The search covered 11 crystals that contain indium, and the aim was an estimated Vickers hardness of 5.7 GPa, within 0.1 GPa. The estimated Vickers hardness was obtained for each candidate in turn with PBEsol in the unnamed plane-wave code.

For each candidate, the formation energy was available from previous calculations, as the table shows.

| candidate | structure | formation energy (eV/atom) |
|---|---|---|
| In4AsP3 | P3m1 | -0.195 |
| Al2In3P5 | R3m | -0.331 |
| AlGaInSb3 | P6_3mc | -0.072 |
| AlGa3In2N6 | P31m | -0.502 |
| GaIn2P3 | Imm2 | -0.264 |
| Al2Ga3InP6 | C2 | -0.421 |
| AlGa3In2Sb6 | P3m1 | -0.085 |
| GaIn5SbAs5 | P3m1 | -0.152 |
| In6As5N | P31m | -0.111 |
| GaIn6As7 | R3m | -0.199 |
| Al5InP6 | P3m1 | -0.499 |

In choosing among the candidates, use was made of earlier results for crystals that contain indium: those with a higher formation energy had mostly shown a lower estimated Vickers hardness.

The search began with GaIn6As7, which gave 4.1 GPa.

As the value was below the target, GaIn2P3 was calculated next, having a lower formation energy, -0.264 eV/atom. It gave 5.7 GPa.

The crystal examined last was accordingly the one being looked for.